### ZrHfSi2O8 (I-4m2): adjusting pressure to reach a target minimum direct gap

This search concerns ZrHfSi2O8 (I-4m2): which pressure gives a minimum direct gap of 5.41 eV, within 0.02 eV? Each run is a WC calculation in SIESTA 5.4.2. We can only run the calculations at 0, 5, 10, 15 and 20 GPa.

The search opens with a run at 5 GPa, which gives 5.18 eV.

Since the value is too low and one run cannot tell the direction, we also run at 10 GPa. The result is 5.30 eV.

From the last two runs, a linear estimate points to 14.6 GPa. Rounding to the nearest available setting, we run at 15 GPa and obtain 5.41 eV.

This is within the tolerance, so the search ends here.